### Finding the biaxial strain in the (0001) plane at which TaNbN2 (P-6m2) reaches a target volume per atom

Question: what biaxial strain in the (0001) plane gives TaNbN2 (P-6m2) a volume per atom of 11.03 Å³, within 0.03 Å³? The runs below use PBE as implemented in Quantum ESPRESSO 7.5. The settings I can compute are limited to -2, -1, 0, +1 and +2 %.

The first run, at 0 %, gives 10.72 Å³. My current result is too low, and stretching a crystal usually gives it more volume. I therefore chose +1 % and obtained 10.88 Å³. A straight line through the last two runs reaches the target at about +1.9 %. The nearest available setting is +2 %, which gives 11.04 Å³. The value is close enough to 11.03 Å³, so I end the search after three runs.